## Matching a set density of states near the Fermi level: survey of crystals of space group P2/m that contain selenium

The task is to find which of 14 crystals of space group P2/m that contain selenium has a density of states near the Fermi level of 0.497 states/eV per atom, to within 0.010 states/eV per atom. The density of states near the Fermi level is calculated for one candidate at a time with LDA in SIESTA 5.4.2.

The table below lists the mean nearest-neighbour distance of every candidate, as obtained in earlier calculations.

\begin{tabular}{lr}
\hline
candidate & mean nearest-neighbour distance (Å) \\
\hline
TaBiSe4 & 2.6169 \\
PtWSe4 & 2.5270 \\
ZrPdSe4 & 2.5806 \\
HfTiTe2Se2 & 2.6382 \\
TiSnSe4 & 2.5852 \\
MnGaSe2Br & 2.5222 \\
WPbSe4 & 2.5787 \\
WGeSe4 & 2.5312 \\
WSnSe4 & 2.5615 \\
RuMoTe2Se2 & 2.5477 \\
FePdTe2Se2 & 2.4603 \\
MnGaSe2I & 2.5414 \\
TaWSe4 & 2.5590 \\
NiPdTe2Se2 & 2.4888 \\
\hline
\end{tabular}

The selection draws on earlier results for crystals of space group P2/m that contain selenium, in which a larger mean nearest-neighbour distance has mostly been accompanied by a lower density of states near the Fermi level.

The first calculation, for TaBiSe4, yields 0.168 states/eV per atom. The value falls short of the target. We therefore moved to NiPdTe2Se2, whose mean nearest-neighbour distance is smaller at 2.4888 Å, and obtained 0.498 states/eV per atom. This is the crystal sought, and the search ends after two runs.